We search for the biaxial strain in the (001) plane that brings the strain normal to the plane of ReMoO6 (P4/mmm) to -0.148 % within 0.030 %, using LDA in VASP. The available runs cover -2, -1, +1 and +2 % and no settings in between.

The first run, at +2 %, gives -0.306 %.

The current result is too low, and a crystal that is stretched in a plane usually gets thinner across it. The search therefore tries +1 % next and obtains -0.155 %. That meets the target of -0.148 % within the tolerance, and the search stops.